## Searching crystals with the rock-salt structure for a target density

We look for a crystal among 10 crystals with the rock-salt structure with a density of 1.760 g/cm³. A result within 0.200 g/cm³ counts. Each candidate is calculated on its own with HF in VASP 6.6.1. For each candidate, the mean atomic mass is known in advance. The values are listed here.

```
candidate  mean atomic mass (u)
NaCl                      29.22
MnO                       35.47
LiCl                      21.20
BaS                       84.70
PbS                      119.63
CdSe                      95.69
HfC                       95.25
KCl                       37.27
PbSe                     143.09
MgO                       20.15
```

I used a trend from earlier results for crystals with the rock-salt structure. In these, a higher mean atomic mass mostly comes with a higher density.

1. First we calculate BaS. It gives 3.863 g/cm³.
2. That value is too high. We move to a lower mean atomic mass and take KCl, whose mean atomic mass is 37.27 u. The result is 1.769 g/cm³.

This result is within the tolerance, so the search is over. This is the crystal we wanted.